Calculations with RPBE in GPAW 26.7.0 were used to determine the biaxial strain in the (0001) plane for which Si3Ge (P3m1) reaches a strain normal to the plane of -0.572 %, within 0.070 %. The available runs are restricted to -2.4, -1.2, +1.2 and +2.4 %, and intermediate settings were not computed.

The first run, at -2.4 %, gives 0.739 %. Given that a crystal that is stretched in a plane usually gets thinner across it, a value that is too high points toward +1.2 %, and the run there gave -0.311 %. A linear estimate from the last two runs points to about +2.1 %. We used +2.4 %, as near to this as possible, and found -0.585 %. This is within the tolerance, which ends the search after three runs.